The density of 11 crystals of space group P3m1 is calculated one by one with vdW-DF-cx in SIESTA 5.4.2 until one comes within 0.200 g/cm³ of 5.539 g/cm³. The table below gives the known mean atomic mass of each candidate.

| candidate | mean atomic mass (u) |
|---|---|
| NbSi3Ge2C2 | 43.31 |
| SnSeS | 76.58 |
| ZrSi3Ge2C2 | 43.10 |
| ZnSiN2 | 30.37 |
| GaAlN2 | 31.18 |
| GePb4C | 152.24 |
| GaInSb2 | 107.02 |
| TaWC | 125.60 |
| Pt4Se3SO4 | 92.77 |
| Si3Ge2PbC2 | 57.59 |
| Ga3InSe3S | 74.12 |

Among crystals of space group P3m1, a higher mean atomic mass has mostly gone with a higher density in earlier results, and the search uses this as a guide.

1. The first candidate is GePb4C, and its density comes out as 9.232 g/cm³.
2. The result lies above the target. The next candidate therefore has a lower mean atomic mass: GaInSb2, at 107.02 u, which gives 5.452 g/cm³.

With this, the search has found the crystal it was looking for after two runs.